We search 15 crystals that contain nitrogen for an elastic constant C12 of 49.7 GPa, within 6.0 GPa. Each candidate is calculated in turn with PET-MAD-S 1.6 in UPET. The volume per atom of each candidate is known from earlier calculations:

| candidate | volume per atom (Å³) |
|---|---|
| TiTlCuN2 (P-4m2) | 16.5 |
| W2MoN3 (P-62c) | 10.1 |
| Si2PbN4 (R3m) | 10.9 |
| NbN (I4_1md) | 10.9 |
| ZnSiN2 (R3m) | 10.4 |
| Al3Ga3AsN5 (P3m1) | 12.4 |
| ZnSiN2 (R-3m) | 8.5 |
| Co2NF (P-4m2) | 9.8 |
| VN (wurtzite) | 10.7 |
| Al3B2As2N3 (R3m) | 12.6 |
| HfW2N3 (P-3m1) | 10.7 |
| Sc3AlGa2N6 (P3m1) | 12.7 |
| AlInSbN (P3m1) | 21.6 |
| Ti4TaC2N3 (R3m) | 10.0 |
| ScAlIn4As2N4 (P3m1) | 18.0 |

For crystals that contain nitrogen, a larger volume per atom mostly goes with a lower elastic constant C12. The choice of candidate follows this.

W2MoN3 is calculated first. The elastic constant C12 is 202.1 GPa. The value is above the target, so we pick a larger volume per atom. ScAlIn4As2N4 has 18.0 Å³ and gives 76.7 GPa. The result exceeds the target. We move to AlInSbN, with a larger volume per atom of 21.6 Å³, and get 50.9 GPa. That is within the tolerance, so this crystal is the one sought. The search took three runs.